## Finding a crystal with the wanted effective hole mass among crystals of space group I-4m2

The question was which of 12 crystals of space group I-4m2 had an effective hole mass of 1.77 mₑ, within 0.08 mₑ. I calculated the effective hole mass for one candidate at a time with PBE in VASP 6.6.1.

Earlier calculations had given the minimum direct gap for every candidate, listed below.

```
candidate    minimum direct gap (eV)
TiSi2C3                         0.85
Ti3Pt3SiGe2                     1.05
HfSi2GeO8                       1.31
ScNbO4                          2.12
ScSnSe2I                        0.71
Na5SrCaP3                       0.81
HfSi2PbO8                       1.12
Al5BiSb4                        0.85
Ga5As4P                         0.40
Al2Ga3P5                        1.57
Mg5Te2SeS2                      1.92
Al3Ga2As5                       0.99
```

I relied on a trend seen in earlier results for crystals of space group I-4m2: a larger minimum direct gap mostly came with a larger effective hole mass.

1. I started with Al2Ga3P5, which gave 0.26 mₑ.
2. Too low, so I moved to a larger minimum direct gap and tried ScNbO4, whose minimum direct gap is 2.12 eV. The result was 1.79 mₑ.

That matched the target of 1.77 mₑ within the tolerance, which made this crystal the answer.